For ThPd (Pnma), the thickness of a film with (001) faces is sought at which the mean nearest-neighbour distance equals 2.883 Å to within 0.005 Å. Each run uses r2SCAN in the unnamed code. Calculations are available only at 5.8, 8.7, 11.6 and 14.5 Å.

At 11.6 Å, the first run yields 2.905 Å. Being above the target, this result alone does not show which way to move. A run at 5.8 Å gives 2.826 Å.

The runs at 5.8 Å and 11.6 Å lie on either side of the target. At 8.7 Å, between them, the value is 2.886 Å. This run is within the tolerance, and the search concludes after three runs.